This report tracks a search: we vary the biaxial strain in the (001) plane for W4Te5Se3 (Pm) until its density reaches 9.528 g/cm³ within 0.008 g/cm³, calculating with PBE+D3(BJ) in GPAW. At present the workflow accepts just the settings 0, +0.5, +1 and +1.5 %.

At 0 %, the first calculation yields 9.698 g/cm³. The current value is too high, and stretching a crystal usually lowers its density. The next run therefore uses +0.5 % and returns 9.644 g/cm³. Drawing a straight line through the last two results, we expect the target at about +1.57 %. The closest setting we can use is +1.5 %, which gives 9.532 g/cm³. This is within the tolerance, so the search ends.

We list the runs from this report in the table below, keeping the order in which they were made.

```
strain (%)  density (g/cm³)
0                     9.698
0.5                   9.644
1.5                   9.532
```